At what biaxial strain in the (100) plane does the strain normal to the plane of WO3 (P4/ncc) reach −1.007 %, to within 0.100 %? We answer this with calculations using PET-OMAD-S in UPET. In this exercise the calculations can be carried out only at the settings -3, -1.5, +1.5 and +3 %, so the answer must be chosen from among these values.

The first run, at +1.5 %, gives −0.421 %. So far the value is too high. Since a crystal that is stretched in a plane usually gets thinner across it, the next setting should lie on the side that corrects this, and we therefore try +3 %, which gives −1.003 %. This falls within the tolerance, and with it the search ends after two runs in all.